The aim was to find the strain along [11-20] under uniaxial stress at which the volume per atom of Mg2TiSiO6 (R3) reached 9.54 Å³ within 0.01 Å³. This was determined from rigid-ion Morse calculations in LAMMPS 22 Jul 2025. The grid of settings comprised -2.4, -1.2, 0, +1.2 and +2.4 % only.

A first calculation was made at 0 % and gave 9.58 Å³. The value obtained so far was too high. Since stretching a crystal usually gives it more volume, the next run used -2.4 %, which gave 9.50 Å³. The straight line through the previous two runs crossed the target at about -1.2 %. At -1.2 %, the setting nearest to this, the value was 9.54 Å³. This was within the tolerance, and the search ended.